**Biaxial strain in the (0001) plane as a control on the strain normal to the plane of TiCrSiN (R3m)**

Which biaxial strain in the (0001) plane gives TiCrSiN (R3m) a strain normal to the plane of −0.96 %, within 0.20 %? We answer this with PBEsol calculations in GPAW. Runs are available at -2, -1, +1 and +2 % and at no other setting, so the answer must be one of these.

We begin at −2 %, which gives 1.73 %. The value so far is too high. Since a crystal that is stretched in a plane usually gets thinner across it, we move to −1 %, which gives 0.86 %.

A linear estimate from the last two runs points to about +1.1 %. We run at +1 %, the closest setting we have, and get −0.83 %. With this value inside the tolerance, the search is complete after three runs.